## Matching the mean nearest-neighbour distance of Al4InSb4P (I-4) to a target value through the thickness of a film with (100) faces

For Al4InSb4P (I-4), the thickness of a film with (100) faces giving a mean nearest-neighbour distance of 2.6333 Å (within 0.0030 Å) is determined by a series of r2SCAN runs in VASP 6.6.1. No settings other than 4.8, 9.6, 14.4 and 19.2 Å were considered in the runs.

The first calculation, at 9.6 Å, results in 2.5925 Å.

This is too low, and the direction of the required change is not known from one run, so a second run is made at 14.4 Å. It gives 2.5746 Å.

The last step went the wrong way, so 4.8 Å, on the other side, is tried next. It gives 2.6353 Å.

With this, the tolerance is satisfied. In total, three runs were made.